**Screening crystals that contain cadmium by minimum direct gap**

Among 12 crystals that contain cadmium, the aim was to find one whose minimum direct gap is 4.406 eV, give or take 0.100 eV. Each candidate was calculated in turn with HSE06@PBE, using GPAW 26.7.0. The crystal structures themselves come from an earlier relaxation with PBEsol.

Here are the candidates with their mean atomic mass, which we already know:

| candidate | structure | mean atomic mass (u) |
|---|---|---|
| Mg2ZnCdSe4 | C2/m | 67.8 |
| ZnBe2Cd3S6 | P1 | 51.1 |
| Ba2CdHgSe4 | Pmn2_1 | 112.9 |
| Mg3CdTeS3 | P3m1 | 51.1 |
| Cd5TeSe2S2 | Imm2 | 91.2 |
| Mg4CdO5 | Immm | 29.0 |
| Cd6TeSeS4 | R3 | 84.1 |
| Ga3InCd2O8 | R-3m | 48.3 |
| BeCdSeS | Pmm2 | 58.1 |
| MgZn2CdSe4 | Cm | 72.9 |
| CdS | wurtzite | 72.2 |
| CdF2 | fluorite | 50.1 |

Past results for crystals that contain cadmium show the mean atomic mass and minimum direct gap moving in opposite directions for the most part, with a higher mean atomic mass generally meaning a smaller minimum direct gap. That shaped the order of the search.

The first candidate was MgZn2CdSe4, with a minimum direct gap of 2.235 eV. Too low, so I moved to a crystal with a lower mean atomic mass, namely Ga3InCd2O8 (48.3 u), which gave 2.959 eV. With the result too low, I turned to Mg4CdO5, which has a lower mean atomic mass (29.0 u), and obtained 4.462 eV. So this is the crystal in question, and the search ended after three runs.